## Setting the change in volume per atom of ZrHfO4 (Pc) by pressure

We need the pressure that brings the change in volume per atom of ZrHfO4 (Pc) to -9.098 %, within 0.300 %. Runs are made with r2SCAN in VASP. The calculations cover 4, 8, 12 and 16 GPa. No other settings are available.

The first run is at 8 GPa. It gives -4.705 %. Too high. The direction is not yet known. A probe at 4 GPa gives -2.299 %. By a straight line through the last two results, the target lies at about 15.3 GPa. Closest setting: 16 GPa. It gives -8.991 %. That meets the target of -9.098 % within the tolerance. No further runs are needed.